Among 9 crystals that contain tungsten, we look for one with a Young's modulus of 199.5 GPa, within 10.0 GPa, calculating each candidate separately with PBEsol in Quantum ESPRESSO 7.5.

For each candidate, the volume per atom is already available from earlier calculations.

```
candidate  structure  volume per atom (Å³)
WSe3       ReO3 type                  29.1
NbWC2         P4/mmm                  10.6
PtWMo2        P4/mmm                  15.2
WN          wurtzite                  11.6
V2RuW        Heusler                  13.6
TiW2          I4/mmm                  15.6
Ta7W           Im-3m                  17.3
Ti2PtW        P4/mmm                  15.2
TaWN          P4/nmm                  12.3
```

For crystals that contain tungsten, earlier results suggest that the volume per atom and the Young's modulus tend to move in opposite directions. Candidates with a larger volume per atom are therefore expected to have a lower Young's modulus.

1. The first candidate is WN, and its Young's modulus comes out as 213.5 GPa.
2. This is too high, so a crystal with a larger volume per atom is tried next: TaWN, whose volume per atom is 12.3 Å³. It gives 483.7 GPa.
3. For TaWN, the result moved away from the target. This shows that the volume per atom is not the whole story. The search goes on from here. Since the value is too high, we turn to Ta7W, with a larger volume per atom of 17.3 Å³. The result is 193.2 GPa.

This crystal is the one that was looked for, and the search ends here.